The question here is at which share of Ga replaced by Al the formation energy of Ga5InAs6 (P3m1) reaches −0.265 eV/atom, within 0.005 eV/atom. We answer it with PBEsol calculations in VASP. The settings available for a run are 0, 20, 60, 80 and 100 %, and nothing in between.

Running at 100 % first, we obtain −0.377 eV/atom. With the first run at the end of the range already too low, every remaining candidate lies on one side. The workflow picks 80 % and obtains −0.354 eV/atom. Going by a straight line through the two latest results, the target should be at roughly 3 %. So we take 0 %, the nearest available, and obtain −0.268 eV/atom. That is close enough to −0.265 eV/atom, and the search ends after three runs.